Which of 10 films that contain chlorine has an ionisation energy of 7.639 eV, within 0.070 eV? Calculations with LDA in GPAW 26.7.0 answer this, one candidate at a time. The geometries on which these values rest were obtained earlier by relaxation with PBE.

For each of the candidates, the band gap has been determined in previous calculations. The values are as follows.

<table>
<tr><th>candidate</th><th>crystal structure</th><th>film</th><th>band gap (eV)</th></tr>
<tr><td>BiSeCl(010)</td><td>Pnma</td><td>8.3 Å</td><td>1.940</td></tr>
<tr><td>KNaCl2(11-20)</td><td>R-3m</td><td>10.6 Å</td><td>4.078</td></tr>
<tr><td>RbLaCl4(11-20)</td><td>R-3m</td><td>10.2 Å</td><td>3.845</td></tr>
<tr><td>BaCl2(111)</td><td>fluorite</td><td>8.5 Å</td><td>5.011</td></tr>
<tr><td>Rb2TiCl6(111)</td><td>Fm-3m</td><td>5.9 Å</td><td>2.206</td></tr>
<tr><td>Cd2AsCl(11-20)</td><td>P3m1</td><td>9.0 Å</td><td>0.647</td></tr>
<tr><td>InAuAsCl(100)</td><td>Pmn2_1</td><td>8.1 Å</td><td>0.539</td></tr>
<tr><td>Rb5H4Cl(001)</td><td>I4/mmm</td><td>12.4 Å</td><td>2.542</td></tr>
<tr><td>CuCl(11-20)</td><td>wurtzite</td><td>7.7 Å</td><td>1.371</td></tr>
<tr><td>BaClF(100)</td><td>P4/nmm</td><td>4.4 Å</td><td>5.437</td></tr>
</table>

In earlier results for films that contain chlorine, the band gap and the ionisation energy have mostly risen together, so that a larger band gap points to a higher ionisation energy. This serves as a guide for the search.

We begin with KNaCl2(11-20), for which the calculation gives 6.155 eV.

To raise the result, a crystal with a larger band gap is chosen, namely BaClF(100) at 5.437 eV, and it yields 7.604 eV.

That agrees with 7.639 eV within the tolerance, so this crystal is the one we were looking for.